The aim was to find the biaxial strain in the (0001) plane at which MgZnSe2 (P3m1) has a volume per atom of 24.8 Å³, to within 0.1 Å³, using PBEsol calculations in VASP. The available runs are restricted to -1, 0, +1 and +2 %, and intermediate settings were not computed.

We started at 0 %, which gives 24.3 Å³.
Given that stretching a crystal usually gives it more volume, a value that is too low points toward +2 %, and the run there gave 24.8 Å³.
The target, 24.8 Å³, is thus reached within the tolerance after two runs, and the search ends.